## The pressure at which Hf2WMo3N6 (P3m1) reaches a target volume per atom

The question here is which pressure sets the volume per atom of Hf2WMo3N6 (P3m1) to 10.480 Å³, within 0.010 Å³, and we answer it with PET-MAD-S 1.6 calculations in UPET. The available settings are 0, 2, 4 and 6 GPa, and no others.

A first calculation at 0 GPa gives 10.627 Å³.

The current result is too high. It is known that pressure lowers the volume per atom. The search accordingly steps to 2 GPa, where the value becomes 10.553 Å³.

Drawing a straight line through the last two results, we expect the target at about 4.0 GPa. The nearest setting, 4 GPa, yields 10.482 Å³.

This lies within the tolerance of the target, so the search ends.